For ZnSe (zinc blende), the phonon-limited hole mobility at 300 K across the stress is to be brought to 107 cm²/(V s), within 2 cm²/(V s), by choosing the strain along [110] under uniaxial stress. Calculations with r2SCAN in VASP at different settings settle the question. Mobilities combine HSE06 bands (VASP) with GGA electron–phonon couplings (Quantum ESPRESSO). Calculations are available only at 0, +1.5, +3 and +4.5 %, so the answer has to be chosen from among these settings.

Starting at 0 %, the result is 68 cm²/(V s). We started at one end of the available settings, and the value there is too low. Only the settings on the opposite side can help, so the next run uses +3 % and yields 100 cm²/(V s). This moved towards the target but fell short, so we go further, to +4.5 %, and obtain 106 cm²/(V s). That is close enough to the target, and the search is complete after three runs.